Let us ask at what share of Cd replaced by Zn the density of CdS (wurtzite) equals 4.42 g/cm³, allowing a tolerance of 0.03 g/cm³. The answer comes from calculations with PBE, made in SIESTA 5.4.2. For this question the available settings are 0, 33.3, 66.7, 83.3 and 100 %, and the answer must be drawn from among them.

A first calculation at 0 % yields 4.54 g/cm³. The first run used a setting at one end of the available range, and its value came out too high. Only the settings on one side of it therefore remain, and the next is 33.3 %, which gives 4.40 g/cm³. That is within the tolerance, and the search stops here.